To find the share of Ni replaced by Co that gives AlNi (CsCl type) a density of 6.071 g/cm³ (within 0.030 g/cm³), we ran a series of PBE calculations in VASP. Only the settings 0, 33.3, 66.7 and 100 % can be used here, so any value in between has to be judged from these runs.

At 100 %, the result is 6.157 g/cm³.

Starting from an extreme setting, the first result was too high. Settings on that side are exhausted by definition, so we move inward to 33.3 %. The result there is 5.953 g/cm³.

Drawing a straight line through the last two results, the target falls at about 72 %. The nearest setting we can use is 66.7 %. It gives 6.024 g/cm³.

Between the neighbouring settings 66.7 % and 100 % the result passes through the target of 6.071 g/cm³, but neither setting lands inside the tolerance. The best available is 66.7 %, giving 6.024 g/cm³. A straight-line estimate places the crossing near 78 %.